At what thickness of a film with (10-10) faces does the ionisation energy of AlP (wurtzite) reach 5.911 eV, within 0.003 eV? Calculations with r2SCAN in GPAW answer this. Runs are possible only at 6.7, 10, 13.4 and 16.7 Å.

A first calculation at 16.7 Å gives 5.902 eV. The value from the first run is too low. That run used an extreme setting, so every remaining setting lies on one side. We try 13.4 Å next and get 5.910 eV. Close enough to the target of 5.911 eV. The search ends after two runs.